Candidates for a given band gap among crystals of four elements

It is to be found which of 11 crystals of four elements reaches a band gap of 0.88 eV to within 0.06 eV. For this, HSE06@PBE calculations in GPAW are run on one candidate at a time. All calculations were performed on structures previously relaxed with r2SCAN+D3(BJ).

For all candidates, the mean atomic mass is known in advance. The values are given in the following table.

| candidate | structure | mean atomic mass (u) |
|---|---|---|
| In8Te3Se3S2 | Pm | 100 |
| Ga2In4TeSe5 | Cm | 93 |
| AlB3PN3 | P3m1 | 17 |
| MgZnBrN | R3m | 46 |
| Bi4S4ICl3 | Pm | 100 |
| Al8Te2Se3S3 | Cm | 50 |
| GaIn3Se2S2 | Pm | 80 |
| ZrHfSe2S2 | Cm | 82 |
| Ga4Tl4Se7S | P3m1 | 105 |
| HfSn2Se4S2 | Cm | 88 |
| Al4B4PN7 | Pmm2 | 18 |

In choosing candidates, use is made of earlier results for crystals of four elements, in which a smaller band gap was mostly found where the mean atomic mass was higher. A first calculation was made for HfSn2Se4S2, giving 1.04 eV. The last result lies above the target, which points to a crystal with a higher mean atomic mass. Ga2In4TeSe5, at 93 u, produces 0.89 eV. This is the crystal that was looked for, and no further candidates are examined. In total, two runs were required.